For Zr2SiPbO8 (I-4m2), the strain along [001] under uniaxial stress is varied until the calculated volume per atom equals 12.501 Å³ within 0.005 Å³. All runs use PBEsol in Quantum ESPRESSO 7.5. Calculations are available only at the settings 0, +0.8, +1.6 and +2.4 %.

Starting at 0 %, the calculation produces 12.403 Å³. The value so far is too low. Since stretching a crystal usually gives it more volume, the next run used +1.6 %, which gave 12.465 Å³. The last two results, joined by a straight line, point to about +2.53 %. Since the nearest available setting is +2.4 %, the next run is made there. It gives 12.498 Å³. This is close enough to the target of 12.501 Å³, and the search stops.